Among 17 crystals that contain sulfur, the one with a minimum direct gap of 1.211 eV, within 0.100 eV, is sought. The minimum direct gap is calculated for one candidate at a time with HSE06 in VASP. The geometries were not relaxed in these calculations but had been optimized earlier with PBEsol.

Known values of the mean atomic mass are collected for every candidate in the table below.

```
candidate           mean atomic mass (u)
Cd3HgSe2S2 (P3m1)                   95.0
Li2GePbS4 (I-4)                     52.7
TiPbSO2 (P4/mmm)                    63.8
Zn4SnSe2S3 (R3m)                    63.4
GaCuTeS (R3m)                       73.2
Hg6TeS5 (P31m)                     124.3
Mg3Zn3Se5S (P3m1)                   58.0
NaNbSO2 (P4/mmm)                    36.0
Zn3Cd3TeS5 (P3m1)                   68.4
NaHS (Pmc2_1)                       18.7
Zn3Pb3Se5S (P3m1)                  103.7
TiPbSO2 (P4mm)                      63.8
MgPb2Se2S (Cmc2_1)                 104.8
Zn4SeS3 (P-43m)                     54.6
Ga2CdS4 (spinel)                    54.3
RuS2 (Pnnm)                         55.1
HgSO4 (F-43m)                       49.4
```

For crystals that contain sulfur, a higher mean atomic mass has been found in earlier results to go mostly with a smaller minimum direct gap, and the selection was guided accordingly.

A first calculation is performed for TiPbSO2 (P4mm) and yields a minimum direct gap of 2.191 eV. A crystal with a higher mean atomic mass is required because the result lies above the target. Cd3HgSe2S2, with a mean atomic mass of 95.0 u, is calculated next and gives 1.234 eV. This is within the tolerance of the target, 1.211 eV, and this crystal is therefore identified as the one sought. The search ended after two runs.